One candidate at a time, PBE+D3(BJ) calculations in CP2K give the density of 12 crystals that contain nitrogen, until one reaches 2.153 g/cm³ within 0.100 g/cm³.

The known mean atomic mass of the candidates is as follows.

```
candidate   structure  mean atomic mass (u)
B2PN            P-4m2                    17
GaInN2           P3m1                    53
GaIn3N4         P-43m                    59
Ga2InAsN2       I-4m2                    60
Hg2NF             R3m                   109
AlGa6As4N3        R3m                    56
Na2LiN3O6        Imm2                    16
GaBPN           P-6m2                    31
GaAlN2           P3m1                    31
AlBN2              Cm                    16
InAlN2          P-4m2                    42
AlB5Sb3N3          C2                    41
```

The choice of candidate follows a trend from earlier results for crystals that contain nitrogen: where the mean atomic mass is higher, the density is mostly higher as well.

1. The first run, for GaBPN, yields a density of 3.216 g/cm³.
2. Too high. The next candidate, B2PN, has a lower mean atomic mass of 17 u and gives 3.214 g/cm³.
3. With the value too high, Na2LiN3O6 follows, with a lower mean atomic mass of 16 u. It yields 2.120 g/cm³.

With this value inside the tolerance, the crystal is the one sought, and the workflow finishes after three runs.